A target volume per atom among crystals of space group P4/mmm

Among 17 crystals of space group P4/mmm, which has a volume per atom of 30.9 Å³? We accept a deviation of 1.0 Å³. The volume per atom comes from PET-OMat-S calculations in UPET 0.3.1, one candidate at a time.

As a guide, here is the known mean atomic mass of every candidate.

```
candidate   mean atomic mass (u)
Al2CoCu                    44.11
ZnPt6Sn                   169.32
CsNaAu2                   137.46
ScInN2                     46.95
La3MnAl2O9                 44.64
RbKCl2                     48.87
Mn4In5Ni                   85.25
BaRu2Sb2S                 102.51
Mn6AlCuC2                  44.42
SrLaFe2O5                  46.47
Al3PtRu2                   79.69
FeCo6Pt                    75.57
CsSnIBr2                  107.67
Co4Ni5Mo3                  68.09
Al4Ni3Ag                   48.98
MnFe2Ni9                   57.91
Mn2GaCo4Si                 55.43
```

Earlier results for crystals of space group P4/mmm link the two properties: a higher mean atomic mass usually means a larger volume per atom. We use this to choose.

First comes Al3PtRu2, with a result of 13.8 Å³. This lies below the target. We move to a higher mean atomic mass and pick CsNaAu2 (137.46 u). It gives 31.1 Å³. That matches the target of 30.9 Å³. The search ends here.